This search looked for the biaxial strain in the (010) plane that gave MgCdF4 (Cmmm) a minimum direct gap of 4.372 eV, within 0.020 eV. The minimum direct gap was calculated with PBEsol, using GPAW 26.7.0. Calculations could be done only for the settings -3, -1.5, 0, +1.5 and +3 %, and no values between or beyond these were available.

At 0 %, the first calculation gave 4.292 eV. The value was below the target. Since one run could not show the direction, a second run was made at +1.5 %, which gave 4.210 eV. A straight line through the last two runs reached the target at about -1.5 %. The nearest available setting was -1.5 %, which gave 4.368 eV. Since this lay within the tolerance, no further runs were needed, and three runs had been made in total.